The band gap of MnPSe3 (R-3) is to be brought to 1.91 eV, with a tolerance of 0.03 eV, by varying the pressure. All values are obtained from HSE06 calculations in VASP 6.6.1. Prior to these calculations, each crystal structure was relaxed with rev-vdW-DF2. The settings at which a calculation may be performed are restricted to 0, 2, 4 and 8 GPa.

A first run is made at 0 GPa, and a value of 2.15 eV is obtained. The first run is made at an extreme setting and yields a value that is too high. The remaining settings all lie on one side of it, so 2 GPa is chosen next. The result is 2.01 eV. If the last two points are joined by a straight line, the target is met at roughly 3.4 GPa. At 4 GPa, the nearest setting that can be used, the result is 1.84 eV. The target 1.91 eV lies between the results for the neighbouring settings 2 GPa and 4 GPa, but neither result falls within the tolerance. The closest is obtained with 4 GPa, namely 1.84 eV. A straight line between the two results reaches the target at about 3.2 GPa.

For reference, every run is summarized below in the order of execution.

| pressure (GPa) | band gap (eV) |
|---|---|
| 0 | 2.15 |
| 2 | 2.01 |
| 4 | 1.84 |